# Finding the strain along [100] under uniaxial stress that gives TlCdAg2 (Pmm2) a chosen density

This page records a search for the strain along [100] under uniaxial stress at which the density of TlCdAg2 (Pmm2) comes to 10.47 g/cm³, with a tolerance of 0.01 g/cm³. All runs use PBE in VASP 6.6.1. The set of possible runs is fixed: -3, -2, -1 and 0 %.

We start at 0 %, which gives 10.32 g/cm³. The current value is too low. It is known that stretching a crystal usually lowers its density, so -1 % is the sensible next step. The run at -1 % gives 10.36 g/cm³.

A linear estimate from the last two runs gives about -3.8 %. The nearest setting we can use is -3 %, and it yields 10.46 g/cm³. That is close enough to the target of 10.47 g/cm³, and the search stops after three runs.